I search 9 crystals that contain tantalum for a density of states near the Fermi level of 0.82 states/eV per atom, allowing 0.02 states/eV per atom. One candidate at a time, I compute the density of states near the Fermi level with optB88-vdW in VASP 6.6.1. I took the crystal structures from earlier relaxations with PBE.

The mean atomic mass of each candidate is already known and listed below.

```
candidate          mean atomic mass (u)
SrMgTa2N4 (I-4m2)                    66
TiTaCuRu (F-43m)                     98
Ta2VC3 (I4/mmm)                      75
Ta2Ru2CN3 (P3m1)                     77
TaVC2 (R-3m)                         64
Sr2TaSnO6 (Fm-3m)                    57
TaVGe2 (R-3m)                        94
TaVSi2 (R-3m)                        72
TaVAsP (Imm2)                        84
```

In earlier results for crystals that contain tantalum, the density of states near the Fermi level is mostly higher when the mean atomic mass is higher. This tells me which candidate to try. The first candidate is Ta2Ru2CN3. Its density of states near the Fermi level is 0.63 states/eV per atom. The value is too low, so the next candidate is TaVAsP, with a higher mean atomic mass of 84 u. It yields 0.35 states/eV per atom. With TaVAsP I went further from the target, contrary to the rule of thumb. The mean atomic mass alone does not decide the matter, and I go on. To bring the value up I need a higher mean atomic mass, so I calculate TiTaCuRu (98 u) and find 0.82 states/eV per atom. That matches the target of 0.82 states/eV per atom within the tolerance, so I stop here.